Selection by maximum zone-centre phonon frequency without LO shift within a set of crystals that contain indium

The goal is to find, among 10 crystals that contain indium, a crystal with a maximum zone-centre phonon frequency without LO shift of 204 cm⁻¹. A deviation of 20 cm⁻¹ is accepted. The maximum zone-centre phonon frequency without LO shift of each candidate is computed separately with PBE in CP2K 2026.2. The bulk modulus of each candidate is known from earlier calculations. The values are listed below.

```
candidate          bulk modulus (GPa)
Ga3InSb4 (P3m1)                 41.72
AlInO3 (R3m)                   179.74
YScInN3 (P3m1)                 169.72
AlInCdO4 (R3m)                 144.36
InBSbP (P3m1)                   69.19
AlGaInSb3 (P3m1)                42.29
GaInAsN (Pmm2)                  80.54
InN (zinc blende)              120.14
InAs (wurtzite)                 48.44
YAl2InN4 (P-42m)               144.34
```

Among crystals that contain indium, a higher bulk modulus mostly goes with a higher maximum zone-centre phonon frequency without LO shift. The search uses this rule to choose the next candidate. The search begins with InN, which gives a maximum zone-centre phonon frequency without LO shift of 435 cm⁻¹. The result exceeds the target. So we choose InAs, whose bulk modulus is lower at 48.44 GPa. Its result is 202 cm⁻¹. This matches the target of 204 cm⁻¹ within the tolerance. It is the crystal that was sought.